The question addressed here is which of 12 crystals of four elements reaches a net spin moment per atom of 0.811 μB, with a tolerance of 0.030 μB. It is answered by calculating the net spin moment per atom with AM05 in SIESTA 5.4.2, candidate by candidate. The calculations start from structures that had already been relaxed at the PBEsol level. Previous calculations give the following values of the density of states near the Fermi level for the candidates.

| candidate | structure | DOS within 0.2 eV of the Fermi level (states/eV per atom) |
|---|---|---|
| Ba2CuMoSe6 | I4/m | 0.456 |
| La2ZrCoO6 | P4/mmm | 0.173 |
| Li2FeCoO4 | I-4m2 | 0.618 |
| KYCo2O6 | P4/mmm | 0.714 |
| ZnCo3PdPt3 | P4mm | 1.043 |
| SrCaRu2O6 | Amm2 | 0.675 |
| KScCo2O6 | P4/mmm | 0.580 |
| MnFe3Pd2Pt2 | Pmmm | 1.136 |
| ZrNbVN3 | Imm2 | 0.553 |
| MnCo2Ni4Ru | Pmm2 | 1.405 |
| ZnCo3Ni3Pd | P4mm | 1.207 |
| MnPd2Pt2Ru3 | Pmmm | 1.204 |

In earlier results for crystals of four elements, those with a higher density of states near the Fermi level have, for the most part, a larger net spin moment per atom. The selection of candidates takes this into account. KScCo2O6 is taken as the starting candidate, and its net spin moment per atom is found to be 0.229 μB. Too low. The search turns to ZnCo3PdPt3, whose density of states near the Fermi level of 1.043 states/eV per atom is higher, and finds 0.831 μB. This crystal therefore meets the target of 0.811 μB within the tolerance and is the one sought.